Which biaxial strain in its plane brings the film height of CoCl2 (single layer) to 2.58 Å, within 0.01 Å? PBE calculations in the unnamed plane-wave code give the answer. The only available settings are 0, +1.2, +2.4 and +3.6 %.

The first run, at +1.2 %, gives 2.61 Å.

Too high. One run gives no direction, so the second is at +3.6 %, giving 2.54 Å.

The linear estimate from the last two runs is about +2.2 %, so the next run is at +2.4 %, the nearest setting: 2.58 Å.

The result is within tolerance, which ends the search after three runs.